Tuning the change in volume per atom of CS2 (Pbcn) by pressure

I look for the pressure that gives CS2 (Pbcn) a change in volume per atom of −20.66 %, within 0.70 %. Method: HSE06+D3, run in VASP. My choice is limited to 0.5, 1, 1.5 and 2 GPa.

First run, at 0.5 GPa: −10.39 %. I started at one end of the available settings and the value was too high. Every remaining setting lies on one side. With 1 GPa the value is −16.30 %.

The last two points, joined by a straight line, put the target near 1.37 GPa. Closest available: 1.5 GPa. It gives −20.41 %. That meets the target of −20.66 %, and I end the search.